## A target formation energy among crystals of space group Pn-3m that contain oxygen

We have 8 crystals of space group Pn-3m that contain oxygen and want the one whose formation energy is -1.612 eV/atom, within 0.060 eV/atom. Each candidate gets its own PBE calculation in VASP, one after another. Each candidate's volume per atom is already known from earlier calculations, and the table below lists them:

| candidate | volume per atom (Å³) |
|---|---|
| Hg2O | 24.651 |
| Cu2O | 13.330 |
| In2O | 22.614 |
| Li2O | 12.109 |
| Zr2HO3 | 11.050 |
| Na2O | 21.503 |
| Ag2O | 18.549 |
| NaLi3O2 | 10.193 |

Among earlier results for crystals of space group Pn-3m that contain oxygen, those with a larger volume per atom mostly have a higher formation energy, so that is what guides the choice here. First up is In2O, which gives -0.310 eV/atom. The result is too high, so a crystal with a smaller volume per atom comes next: Cu2O, with a volume per atom of 13.330 Å³. It gives -0.416 eV/atom. We're above the target, so we pick NaLi3O2, whose volume per atom of 10.193 Å³ is smaller. That gives -1.571 eV/atom. So the search stops here, since this crystal is the one we were after, found after three runs.